Which of 12 films that contain phosphorus has a work function of 4.77 eV, within 0.08 eV? We calculate the work function for one candidate at a time, with PBEsol in GPAW.

We already know the mean nearest-neighbour distance of every candidate from earlier calculations. Here they are.

| candidate | crystal structure | film | mean nearest-neighbour distance (Å) |
|---|---|---|---|
| Ta2NbP3(10-10) | – | 10 Å, Ta at the surface | 2.482 |
| MoAsP(010) | Cmc2_1 | 17.2 Å | 2.365 |
| TaNbAsP(010) | Imm2 | 10.2 Å | 2.512 |
| Ta2AsP(010) | Imm2 | 5.1 Å | 2.509 |
| AlP(10-10) | NiAs type | 12.4 Å | 2.483 |
| CuP2(001) | P2_1/c | 3.4 Å | 2.173 |
| BaZrPI(11-20) | R3m | 4.1 Å | 2.750 |
| TaNbP2(100) | Imm2 | 10.0 Å | 2.465 |
| SrPd2P2(100) | I4/mmm | 4.2 Å | 2.431 |
| SiGeP2(010) | Cm | 8.6 Å | 2.311 |
| BiP(11-20) | R3m | 8.1 Å | 2.685 |
| SrSnP(100) | P4/nmm | 8.6 Å | 2.623 |

For films that contain phosphorus, earlier results link the two properties: when the mean nearest-neighbour distance is larger, the work function is mostly smaller. We choose candidates with this in mind.

1. The first candidate is CuP2(001). Its work function comes out as 5.27 eV.
2. We need a lower value, so we move to a larger mean nearest-neighbour distance. SiGeP2(010) has 2.311 Å and gives 4.94 eV.
3. Fit a straight line to the last two results. The target sits at a mean nearest-neighbour distance of about 2.382 Å. MoAsP(010), with 2.365 Å, is the best match left and yields 4.79 eV.

This crystal fits the target of 4.77 eV. We end the search here.